### Finding the pressure at which Al2Ga2Se3S (P3m1) reaches a target band gap

Target: a band gap of 0.574 eV for Al2Ga2Se3S (P3m1), within 0.020 eV. Setting to vary: pressure. Each value is calculated with LDA in SIESTA. These calculations start from structures relaxed with PBE+D3(BJ). The setting is limited to a fixed set. It can take 0, 1.5, 3 and 6 GPa, and nothing in between.

First run: 0 GPa. Result: 1.015 eV. The first run used the setting at one end of the range, and its value came out too high. Only settings on one side remain, so 1.5 GPa is next. It gives 0.840 eV.

From the last two runs, a linear estimate gives about 3.8 GPa. The closest setting we can use is 3 GPa. This gives 0.730 eV. The last two runs define a straight line. It meets the target at roughly 5.1 GPa. At 6 GPa, the nearest setting, we get 0.581 eV. This is within the tolerance. The search ends after four runs.

Below are all the runs from above. They appear in the order in which they were made.

| pressure (GPa) | band gap (eV) |
|---|---|
| 0 | 1.015 |
| 1.5 | 0.840 |
| 3 | 0.730 |
| 6 | 0.581 |